## Strain along [1-100] under uniaxial stress and the uniaxial stress of Ga4TeSe3 (P3m1)

The aim was to find the strain along [1-100] under uniaxial stress at which the uniaxial stress of Ga4TeSe3 (P3m1) reached 1.187 GPa, within 0.100 GPa. Each run was a PBE+D3(BJ) calculation in GPAW 26.7.0. The calculations could be set up only at the following settings: -1.5, -0.75, +0.75 and +1.5 %.

The first calculation was done at −1.5 % and gave −1.199 GPa.

The value so far was too low. Since more stretching needs more tensile stress, the next run used +0.75 %, which gave 0.579 GPa.

A linear estimate from the last two runs put the target at about +1.52 %, so the next run was at +1.5 %, the closest setting available. It gave 1.143 GPa.

The result matched the target of 1.187 GPa within the tolerance, and no further runs were made.